This page records a search among 10 crystals of space group I-42d for a minimum optical phonon frequency of 148 cm⁻¹, within 3 cm⁻¹. Each candidate is calculated in turn with PBE in Quantum ESPRESSO.

For reference, mean nearest-neighbour distance is listed below for all candidates, taken from calculations made earlier.

| candidate | mean nearest-neighbour distance (Å) |
|---|---|
| MgSiAs2 | 2.45 |
| SiO2 | 1.63 |
| AgGaS2 | 2.38 |
| SnS2 | 2.44 |
| GeS2 | 2.25 |
| MgZnO2 | 1.99 |
| SiS2 | 2.15 |
| MgSiP2 | 2.34 |
| ZnSiAs2 | 2.42 |
| LiPN2 | 1.76 |

Among crystals of space group I-42d, a larger mean nearest-neighbour distance has mostly been found together with a lower minimum optical phonon frequency in earlier results. The choice of the next candidate was guided by this.

For LiPN2, the first candidate, a minimum optical phonon frequency of 309 cm⁻¹ is calculated. The value lies above the target, and a candidate with a larger mean nearest-neighbour distance is taken: AgGaS2 (2.38 Å), which gives 36 cm⁻¹. Fitting a straight line to the last two results gives a mean nearest-neighbour distance of about 2.13 Å. So SiS2 is next, at 2.15 Å. Its result is 111 cm⁻¹. Following a straight line through the last two results, a mean nearest-neighbour distance of about 2.04 Å should fit. MgZnO2, with 1.99 Å, is the nearest remaining and gives 148 cm⁻¹. This crystal is therefore the one that was sought, and the search ends after four runs.